For BaAsF (Cmcm), we vary the biaxial strain in the (001) plane until the mean nearest-neighbour distance matches 2.5760 Å within 0.0010 Å. All runs use PBEsol in the unnamed code. The available settings are limited to -2, -1, 0, +1 and +2 %.

Our starting point is −1 %, with a result of 2.5643 Å.

So far the result is too low. From physics, stretching a crystal usually moves its atoms apart. This points to 0 %, and the run gives 2.5759 Å.

The search therefore ends after two runs, since the result falls within the tolerance.